Screening bismuth-doped crystals by change in volume per atom

We look for the crystal among 10 bismuth-doped crystals whose change in volume per atom is 2.261 %, within 0.200 %, and calculate the change in volume per atom of one candidate at a time with PBE in the unnamed plane-wave code.

The following table reports the distance to the site's neighbours of each candidate as known from earlier calculations.

| candidate | crystal structure | defect | mean distance to neighbours (Å) |
|---|---|---|---|
| CdSnF6 | R-3 | Bi-doped, +3% biaxial strain in the (0001) plane, cell of 32 atoms | 2.156 |
| TaWN2 | Pmm2 | Bi-doped, cell of 24 atoms | 2.470 |
| GeSnO4 | Cmmm | Bi-doped, cell of 24 atoms | 2.189 |
| Te | P3_221 | Bi-doped, cell of 27 atoms | 3.033 |
| Y2Ge2O7 | Fd-3m | Bi-doped, cell of 44 atoms | 2.199 |
| HfSn3S8 | R-3m | Bi-doped, cell of 48 atoms | 2.614 |
| Ni8Si3Ge5 | Pm | Bi-doped, cell of 32 atoms | 2.603 |
| Si3GeO8 | P2/m | Bi-doped, cell of 48 atoms | 2.134 |
| Si5GeN8 | I-4 | Bi-doped, cell of 56 atoms | 2.186 |
| Si2GeO6 | C2 | Bi-doped, cell of 36 atoms | 2.127 |

Among bismuth-doped crystals, a larger distance to the site's neighbours mostly goes with a smaller change in volume per atom, as earlier results show. The search uses this to pick candidates.

The search starts with Bi-doped Si2GeO6, whose change in volume per atom comes out at 6.277 %.

The value lies above the target, and Bi-doped HfSn3S8, with a larger distance to the site's neighbours of 2.614 Å, comes next. The calculation yields 3.149 %.

That is too high, so the next candidate has a larger distance to the site's neighbours: Bi-doped Te, at 3.033 Å. It gives -0.300 %.

The search finds no crystal that meets the target. Its rule and the data collected so far limit the distance to the site's neighbours of the wanted crystal to the range from 2.614 Å to 3.033 Å, but the list of untried candidates contains none in that range. Bi-doped HfSn3S8 gives the nearest value, 3.149 %.